# Target minimum direct gap: a search among crystals of space group P-4m2

Among 12 crystals of space group P-4m2, we look for one whose minimum direct gap lies within 0.1 eV of 2.2 eV. The calculations use the unnamed code at the r2SCAN+D3(BJ)-ATM level, one candidate at a time.

The formation energy of each candidate is known from earlier calculations and is listed below.

| candidate | formation energy (eV/atom) |
|---|---|
| ScNbO4 | -3.258 |
| Zn3CdTe4 | -0.532 |
| LuNbO4 | -3.250 |
| Zn2SeS | -0.924 |
| LaNbO4 | -3.077 |
| Mg2SeS | -1.577 |
| CuInS2 | -0.694 |
| InCuTe2 | -0.340 |
| Mg3CdTe4 | -0.913 |
| YNbO4 | -3.247 |
| In2AsP | -0.361 |
| Al3CuP2Se2 | -0.729 |

The search draws on a trend seen in earlier results for crystals of space group P-4m2, where a higher formation energy mostly comes with a smaller minimum direct gap.

The calculation for LuNbO4, the first candidate, yields a minimum direct gap of 2.4 eV. Too high. The next choice is LaNbO4, whose formation energy of -3.077 eV/atom is higher, and it yields 2.4 eV. The result lies above the target. We therefore move to a higher formation energy and try Mg2SeS (-1.577 eV/atom), which gives 3.5 eV. Unexpectedly, Mg2SeS moves the result away from the target, indicating that more than the formation energy is at work. Further candidates are therefore calculated. As the value exceeds the target, a crystal with a higher formation energy is chosen next. This is InCuTe2, at -0.340 eV/atom, and the result is 0.4 eV. A linear estimate from the last two results suggests a formation energy of roughly -1.058 eV/atom. The nearest remaining candidate is Zn2SeS, at -0.924 eV/atom, which yields 2.2 eV. This crystal meets the target of 2.2 eV, which concludes the search after five runs.